Which of 15 crystals of space group P2/m has a formation energy of -0.307 eV/atom, within 0.040 eV/atom? The formation energy is calculated for one candidate at a time with rev-vdW-DF2 in VASP 6.6.1.

Known values of mean atomic mass for the candidates:

| candidate | mean atomic mass (u) |
|---|---|
| NbReTe2Se2 | 115.38 |
| HfTaSe4 | 112.55 |
| HfVTe4 | 123.31 |
| ZrWSe4 | 98.49 |
| ZrSnSe4 | 87.64 |
| ScSbTeSe2 | 90.45 |
| TaMoSe4 | 98.80 |
| MnPtS4 | 63.04 |
| ZnCdBr4 | 82.90 |
| MnCdCl4 | 51.52 |
| HfWTe4 | 145.46 |
| PtMoS4 | 69.88 |
| ZrTiSe4 | 75.83 |
| PtSnSe4 | 104.95 |
| ZrVSe4 | 76.34 |

The choice is guided by earlier results for crystals of space group P2/m. In these, a higher mean atomic mass mostly comes with a higher formation energy.

The search starts with ZrWSe4. The result is -0.775 eV/atom. The value falls short. Moving to a higher mean atomic mass, the next candidate is HfWTe4 (145.46 u). It gives -0.298 eV/atom. This crystal is the match. The search took two runs.